The bulk modulus of TiB2 (P6/mmm) is to be brought to 293.21 GPa, within 2.00 GPa, by choosing the share of Ti replaced by Nb. Calculations use PBEsol in Quantum ESPRESSO 7.5. Only the settings 0, 33.3, 66.7 and 100 % are available for calculation.

The first run, at 33.3 %, gives 278.60 GPa. The value is too low. The direction is not yet known, so a further run is made at 100 %. It yields 302.24 GPa. The last two runs, joined by a straight line, point to about 75 %. The closest available setting, 66.7 %, gives 291.98 GPa. This is within the tolerance. The search is complete.